Search for the biaxial strain in the (001) plane that gives Ta2Nb2Bi3As (C2) a target volume per atom

The search concerns Ta2Nb2Bi3As (C2): which biaxial strain in the (001) plane gives a volume per atom of 21.385 Å³, within 0.060 Å³? It is carried out with LDA in VASP 6.6.1. No settings other than -2, -1, 0, +1 and +2 % are available for runs.

The first run is made at 0 %. Result: 20.721 Å³. So far the result is too low. It is known that stretching a crystal usually gives it more volume. The next setting was therefore +2 %, which gave 21.372 Å³. This is within the tolerance of the target, and the search ends.